Among 9 crystals of three elements, one with a band gap of 1.2 eV within 0.1 eV is sought. Each candidate is calculated separately using PBE+U in Quantum ESPRESSO 7.5. The calculations used crystal structures relaxed with PBE.

The table lists the mean atomic mass of the candidates, which is already available.

```json
[
  {"candidate": "Ti3Bi4O12", "structure": "I4/mmm", "mean atomic mass (u)": 61.66},
  {"candidate": "Zn3HgS4", "structure": "Cm", "mean atomic mass (u)": 65.62},
  {"candidate": "HfTi3O8", "structure": "P2", "mean atomic mass (u)": 37.51},
  {"candidate": "SiGeO4", "structure": "Cmmm", "mean atomic mass (u)": 27.45},
  {"candidate": "SnSiO4", "structure": "Cmmm", "mean atomic mass (u)": 35.13},
  {"candidate": "Cu2GeO2", "structure": "C2/c", "mean atomic mass (u)": 46.34},
  {"candidate": "ZrTiO4", "structure": "P2_12_12", "mean atomic mass (u)": 33.85},
  {"candidate": "La2Ti2O7", "structure": "Cmc2_1", "mean atomic mass (u)": 44.14},
  {"candidate": "HfPbO3", "structure": "cubic perovskite", "mean atomic mass (u)": 86.74}
]
```

Among crystals of three elements, a higher mean atomic mass has mostly gone together with a smaller band gap in earlier results, and the choice was made accordingly. For the first candidate, ZrTiO4, the result is 3.0 eV. Because the result is too high, Zn3HgS4 is calculated next, as its mean atomic mass of 65.62 u is higher. It gives 1.1 eV. The result matches the target of 1.2 eV, so this is the crystal sought. The search took two runs.